Calculations with MACE-MPA-0+D3(BJ) in MACE are used to find the pressure at which TiSO5 (Pnma) has a mean nearest-neighbour distance of 1.5606 Å, to within 0.0006 Å. Calculations are available for 0, 1.5, 3, 4.5 and 6 GPa only.

A first run at 4.5 GPa gives 1.5575 Å.

So far the value is too low. 3 GPa is tried next, since pressure usually brings the atoms closer together. It gives 1.5603 Å.

This result lies within the tolerance, so no further runs are made.